Among 14 crystals that contain gallium, we look for one with a formation energy of -0.714 eV/atom, within 0.070 eV/atom, calculating each candidate separately with PBEsol in VASP.

The table lists the mean nearest-neighbour distance of each candidate, taken from earlier calculations.

| candidate | mean nearest-neighbour distance (Å) |
|---|---|
| Ga2In5Sb7 (R3m) | 2.754 |
| AlGa5As6 (P3m1) | 2.451 |
| NaGaSi (P4/nmm) | 2.749 |
| Ga5InSb6 (Cm) | 2.656 |
| GaCuSO (P3m1) | 2.101 |
| GaAgSn (I4mm) | 2.885 |
| Ga2CdO4 (spinel) | 2.034 |
| GaBSO2 (Ima2) | 1.668 |
| Al6Ga4In2As3P9 (P1) | 2.385 |
| Ga4Mo (Immm) | 2.443 |
| Ga3PN2 (I-4m2) | 2.044 |
| AlGa2Co2 (P-3m1) | 2.400 |
| Y2Sc4AlGaN8 (Fmmm) | 2.184 |
| GaFe2Ir (Heusler) | 2.538 |

Earlier results indicate that, for crystals that contain gallium, the formation energy is mostly higher where the mean nearest-neighbour distance is larger. The choice of candidates follows this pattern.

First in line is AlGa2Co2, with a calculated value of -0.358 eV/atom. To bring the value down, the search moves to a smaller mean nearest-neighbour distance. With 2.101 Å, GaCuSO is chosen, and it gives -0.750 eV/atom. With this result, the search has found its crystal after two runs.